We look for the strain along [001] under uniaxial stress that brings the maximum zone-centre phonon frequency without LO shift of ScInN2 (P4/mmm) to 500 cm⁻¹, allowing a deviation of 3 cm⁻¹. The runs are PBEsol calculations carried out in GPAW 26.7.0. Here the available settings are -1.5, -0.75, 0, +0.75 and +1.5 %, and results exist for no others.

We begin at 0 % and obtain 511 cm⁻¹. That lies above the target. To learn which way to move, we add a run at -1.5 %, which gives 542 cm⁻¹. On a straight line through the last two points, the target lies at about +0.53 %. The closest setting we can use is +0.75 %, and there the result is 498 cm⁻¹. This meets the target of 500 cm⁻¹ within the tolerance, which ends the search.